The biaxial strain in the (001) plane is varied for MgCd2HgSe4 (I-42m). The aim is a strain normal to the plane of 1.8 %, with a tolerance of 0.3 %. The unnamed code computes each run with r2SCAN. We can run the calculation at -2.4, -1.2, +1.2 and +2.4 %, and at no other setting.

A run at -2.4 % comes first. It returns 3.3 %.

The value so far is too high. We know that a crystal that is stretched in a plane usually gets thinner across it. The next setting is therefore -1.2 %. It gives 1.7 %.

That lies within the tolerance. The search took two runs.

An interpolation between the runs puts exactly 1.8 % at about -1.27 %.